Among 11 crystals of space group R3m, I look for one whose density of states near the Fermi level is 0.93 states/eV per atom within 0.04 states/eV per atom. Each candidate gets its own r2SCAN+D3(BJ) calculation in GPAW.

The table gives the volume per atom of each candidate, taken from earlier calculations.

| candidate | volume per atom (Å³) |
|---|---|
| GaAgTeSe | 25.33 |
| NbS2 | 19.34 |
| GaAuTeSe | 25.37 |
| ReTeS | 20.47 |
| SnP | 26.43 |
| TaTeS | 22.91 |
| TaS2 | 19.38 |
| TaSe2 | 21.99 |
| GeP | 21.80 |
| Cd2BiCl | 33.65 |
| PdPtTeS | 19.71 |

In earlier results for crystals of space group R3m, the density of states near the Fermi level mostly went down when the volume per atom went up. This guides the search.

First I calculate PdPtTeS and get 0.53 states/eV per atom. Since this falls short, the next candidate should have a smaller volume per atom. I choose NbS2, at 19.34 Å³, and get 0.93 states/eV per atom. That matches the target of 0.93 states/eV per atom within the tolerance, and I stop after two runs.